The workflow varies the pressure for H4C5 (P2_1/c). It stops when the calculated effective electron mass is within 0.040 mₑ of 2.962 mₑ. All runs use rVV10 in VASP. Only the settings 0, 0.5, 1 and 1.5 GPa are available for runs.

The first run is at 0 GPa. It gives 3.498 mₑ. An extreme setting was used first. Its result is too high. This leaves the settings on one side only. The workflow selects 0.5 GPa from them and obtains 3.192 mₑ.

A linear estimate from the last two runs puts the target near 0.88 GPa. The closest setting that can be used is 1 GPa. It gives 2.981 mₑ. This value lies within the tolerance. The search is complete after three runs.